At which biaxial strain in the (001) plane does the density of Cs2GeSnBr3Cl3 (Pmmm) reach 3.95 g/cm³, within 0.02 g/cm³? Calculations with PBEsol in GPAW are used to answer this. Calculations are available at -3, -1.5, 0, +1.5 and +3 % and at no other settings.

We begin at -1.5 %, where the calculation yields 4.14 g/cm³. The value so far is too high. Since stretching a crystal usually lowers its density, the next setting is +1.5 %, which gives 3.94 g/cm³. With this result inside the tolerance, the search stops here, having taken two runs.